Goal: a maximum zone-centre phonon frequency without LO shift of 462 cm⁻¹, within 10 cm⁻¹. Candidates: 11 crystals that contain lead. Method: PET-MAD-S 1.6 in UPET 0.3.1, one candidate per run. The mean atomic mass is already known for each candidate. The table lists it.

<table>
<tr><th>candidate</th><th>mean atomic mass (u)</th></tr>
<tr><td>SnPb (NiAs type)</td><td>163.0</td></tr>
<tr><td>Si6SnPb (R3m)</td><td>61.8</td></tr>
<tr><td>SnPb6Se7 (R-3m)</td><td>136.8</td></tr>
<tr><td>Hg2PbTeSe2 (Immm)</td><td>149.0</td></tr>
<tr><td>ZnPbSe2 (R-3m)</td><td>107.6</td></tr>
<tr><td>SiPbAs2 (I-42d)</td><td>96.3</td></tr>
<tr><td>Zr2Pb2P3Cl3 (P-6m2)</td><td>79.6</td></tr>
<tr><td>Au3Pb (Pmmn)</td><td>199.5</td></tr>
<tr><td>Hg3Pb3Se4S2 (P4mm)</td><td>133.6</td></tr>
<tr><td>SiSn2Pb (P-4m2)</td><td>118.2</td></tr>
<tr><td>MgPbSe2 (R3m)</td><td>97.4</td></tr>
</table>

For crystals that contain lead, a higher mean atomic mass mostly means a lower maximum zone-centre phonon frequency without LO shift. We use this to choose the next candidate.

For SnPb, the first candidate, the maximum zone-centre phonon frequency without LO shift is 90 cm⁻¹. Since the result is too low, we choose a crystal with a lower mean atomic mass. This is Si6SnPb, at 61.8 u. Its result is 456 cm⁻¹. So the search ends with this crystal, close enough to 462 cm⁻¹.